Target uniaxial stress for GaN (wurtzite): scan of strain along [1-100] under uniaxial stress

The uniaxial stress of GaN (wurtzite) is to reach 6.869 GPa within 0.700 GPa. The strain along [1-100] under uniaxial stress needed is found by calculations with PBEsol in Quantum ESPRESSO. The available settings are limited to -2.4, -1.2, +1.2 and +2.4 %.

First run at +1.2 % gives 3.429 GPa. +2.4 % comes next, because the value is too low and more stretching needs more tensile stress. It yields 6.833 GPa. That matches 6.869 GPa within tolerance, and the search stops here, after two runs.